## Locating the biaxial strain in the (0001) plane that gives SrMg2Sb2 (P-3m1) a chosen isotopically pure lattice thermal conductivity at 300 K

The aim is to find the biaxial strain in the (0001) plane at which the isotopically pure lattice thermal conductivity at 300 K of SrMg2Sb2 (P-3m1) reaches 5.6 W/(m K), to within 0.1 W/(m K). Calculations with PBEsol in VASP are used for this. No settings other than -2, -1, 0, +1 and +2 % are available for calculation.

Starting at 0 % gives 6.5 W/(m K). Too high, but a single run cannot show which way to go. A second run at -1 % gives 6.7 W/(m K).

The last step increased the distance from the target. A run at +2 %, on the other side, gives 5.6 W/(m K). That meets the target of 5.6 W/(m K) within the tolerance, and the search stops after three runs.